**Going through films that contain tin to match a surface energy**

Let's search 13 films that contain tin for one whose surface energy comes to 0.72 J/m², within 0.05 J/m², calculating one candidate at a time with PBE in GPAW.

Here is the mean nearest-neighbour distance for every candidate, taken from earlier calculations:

| candidate | crystal structure | film | mean nearest-neighbour distance (Å) |
|---|---|---|---|
| NaSn2As2(11-20) | R-3m | 6.1 Å | 2.735 |
| CoSn(10-10) | P6/mmm | 15.3 Å | 2.578 |
| Cu2AgSn(010) | P2_1/m | 4.5 Å | 2.676 |
| ScSnSe2I(100) | I-4m2 | 4.5 Å | 2.636 |
| Li2AgSn(110) | Heusler | 4.6 Å | 2.811 |
| Ga3Sn(010) | Cm | 7.8 Å | 2.611 |
| Si3SnC4(11-20) | P3m1 | 4.8 Å | 1.863 |
| TiSnTe4(110) | Imma | 11.4 Å | 2.747 |
| ZnSnAsP(11-20) | R3m | 8.3 Å | 2.468 |
| SiSn(100) | I-4m2 | 8.0 Å | 2.746 |
| TiSnS4(110) | Imma | 10.2 Å | 2.396 |
| Cs2SnI6(111) | Fm-3m | 20.9 Å | 3.189 |
| ZnSnO3(001) | C2/m | 12.0 Å | 1.969 |

Earlier results for films that contain tin show that those with a larger mean nearest-neighbour distance mostly have a lower surface energy, so we use that to choose. The search opens with SiSn(100), with a surface energy of 0.58 J/m². The result lies below the target. The next candidate therefore has a smaller mean nearest-neighbour distance, namely Cu2AgSn(010) at 2.676 Å, and gives 0.74 J/m². So this is the crystal we were looking for.